The question is which strain along [010] under uniaxial stress brings the minimum direct gap of GaInN2 (Pmn2_1) to 0.29 eV, within 0.01 eV. Calculations with PW91 in GPAW 26.7.0 answer it. The geometries are PBE-relaxed. The available settings are -2, -1, 0, +1 and +2 %. No others can be run.

The first run, at 0 %, gives 0.33 eV. That is too high. The direction is not yet clear, so a second run follows at +1 %. It gives 0.29 eV. The search is done. The setting +1 % gives 0.29 eV, which meets the target.